We look for a crystal with a band gap of 0.570 eV, within 0.100 eV, among 12 crystals that contain silicon. Candidates are calculated one at a time with PBE, using GPAW 26.7.0.

Earlier calculations give the mean nearest-neighbour distance of each candidate, as listed below.

```
candidate     structure  mean nearest-neighbour distance (Å)
ScTaSi2O8         I-4m2                               1.7203
Si16Ge3C             P1                               2.2607
TiVSi3Ge             C2                               2.5312
ScNbSi2O8         I-4m2                               1.7197
Ti2NbWSi4          Pmm2                               2.6222
TaVSiC              R3m                               2.2299
TaW3Si8            C2/m                               2.6361
Ta2PtWSi2Ge2         Pm                               2.5398
SrSi2            P6/mmm                               2.7153
Hf3SiO8             R-3                               1.9211
Ti2PdPtSiGe       P-4m2                               2.5584
HfSiO4           P2_1/c                               1.8467
```

Earlier results for crystals that contain silicon show that those with a larger mean nearest-neighbour distance mostly have a smaller band gap. This guides the choice of candidates. A first calculation for Ti2PdPtSiGe gives a band gap of 0.814 eV. The result is above the target. We therefore move to a crystal with a larger mean nearest-neighbour distance, namely TaW3Si8 (2.6361 Å), which gives 0.000 eV. A linear estimate puts the target at a mean nearest-neighbour distance of about 2.5817 Å. Of the remaining crystals, Ti2NbWSi4 comes closest with 2.6222 Å, and its calculation gives 0.000 eV. Summary of the search: no match was found. The mean nearest-neighbour distance of the wanted crystal is expected to lie between 2.5584 Å and 2.6222 Å, based on the values obtained so far and the selection rule. The untried candidates all fall outside this range. The closest computed value is 0.814 eV, for Ti2PdPtSiGe.